Calculations with r2SCAN in VASP 6.6.1 serve to locate the biaxial strain in the (110) plane at which YTaGa3Ag3 (P-4m2) reaches a mean nearest-neighbour distance of 2.8561 Å, within 0.0008 Å. The available settings were limited to 0, +0.5, +1 and +1.5 %.

With the setting at 0 %, the first result is 2.8396 Å. With the value too low, the choice of the next setting follows from the fact that stretching a crystal usually moves its atoms apart. It is +0.5 %, with a result of 2.8447 Å.

According to a straight line through the two latest runs, the target should be met near +1.62 %. The nearest setting, +1.5 %, gives 2.8557 Å. Here the target of 2.8561 Å is met within the tolerance, after three runs in total.